For ZnS (wurtzite), we search for the isotropic strain that yields a band gap of 1.95 eV within 0.02 eV, running LDA calculations in the unnamed code. Runs are available at 0, +0.6, +1.2, +1.8, +2.4 and +3 % and at no other settings.

The search starts at 0 %, where the result is 2.19 eV. With the first run at the edge of the range and its value too high, every remaining candidate lies on one side. The search turns to +0.6 % and obtains 2.11 eV. From the last two runs, a linear estimate gives about +1.80 %. The nearest setting we can use is +1.8 %, which yields 1.95 eV. The value now falls within the tolerance, which ends the search after three runs.